Searching single layers that contain selenium for a given electron affinity

Problem: find a crystal among 11 single layers that contain selenium with an electron affinity of 4.81 eV, within 0.08 eV. Method: calculate the electron affinity with PBE in the unnamed plane-wave code, candidate by candidate.

Earlier calculations give the band gap of each candidate, as listed in the table below.

| candidate | band gap (eV) |
|---|---|
| PtSe2 | 1.403 |
| Ga4SeS5 | 2.134 |
| ZrSe2 | 0.502 |
| HfSn3SeS7 | 0.694 |
| PbSeO3 | 3.565 |
| ZrSn3SeS7 | 0.635 |
| Bi2Se2O | 1.035 |
| MoSe2 | 1.449 |
| Sc2Sb2Te3SeS2 | 0.734 |
| Sn2Se3S | 0.774 |
| TiSn3SeS7 | 0.527 |

Earlier results for single layers that contain selenium show that those with a larger band gap mostly have a smaller electron affinity. This guides the choice.

For the first candidate, ZrSn3SeS7, the calculation gives 5.88 eV.

The value exceeds the target, which points to a crystal with a larger band gap. MoSe2 has 1.449 eV, and its calculation gives 3.87 eV.

A linear estimate based on the last two results points to a band gap of about 1.068 eV. We take Bi2Se2O, whose band gap of 1.035 eV is closest among those left, and get 4.27 eV.

This is too low, so the next candidate should have a smaller band gap: HfSn3SeS7, with 0.694 eV. It gives 5.84 eV.

From a straight line through the two latest results, we expect the target near a band gap of 0.918 eV. The nearest remaining candidate is Sn2Se3S, with 0.774 eV, which gives 5.30 eV.

The search therefore ends without a match. Taken together, the results so far and the rule that guided the search place the band gap of the wanted crystal between 0.774 eV and 1.035 eV, yet none of the untried candidates falls in that range. The nearest value came from Sn2Se3S, at 5.30 eV. This conclusion rests on five runs.